The question is which of 12 crystals that contain gallium reaches a net spin moment per atom of 0.53 μB, with a tolerance of 0.05 μB. PBE+U calculations in VASP 6.6.1 test one candidate at a time.

From earlier calculations, the volume per atom of every candidate is already known.

```
candidate    structure  volume per atom (Å³)
SrGd2Ga3Ag8       C2/m                 21.26
EuZnGa3          Pm-3m                 20.66
KGaNiF6           Imma                 15.17
GdGa2NiHg2        Cmcm                 20.31
GdGa8Fe4        I4/mmm                 14.94
Li4Mn3GaO8          C2                  9.48
Sr2MnGa2O6        Cmce                 16.16
Ga2Co4O7      P6_3/mmc                 11.64
MgGa3CoO7         Cmme                 13.17
Sr2CrGaO5         Ima2                 13.79
Gd5Ga2Ru3        I2_13                 22.87
Eu2Y3GaCo5        Cmcm                 20.83
```

For crystals that contain gallium, earlier results show that the net spin moment per atom is mostly larger when the volume per atom is larger, so the next candidate is chosen with that in mind.

The first candidate is Ga2Co4O7, and its net spin moment per atom comes out as 0.00 μB. Too low, so the search moves to a larger volume per atom. Sr2CrGaO5, at 13.79 Å³, gives 0.00 μB. The result is too low. Next is Sr2MnGa2O6, whose volume per atom is larger at 16.16 Å³, and it gives 0.45 μB. That lies below the target. Choosing a larger volume per atom leads to GdGa2NiHg2, at 20.31 Å³, which gives 1.21 μB. After four runs, the search ends without a match. The results and the search rule point to a volume per atom between 16.16 Å³ and 20.31 Å³, and none of the remaining untried candidates lies in that range. The closest was Sr2MnGa2O6, with 0.45 μB.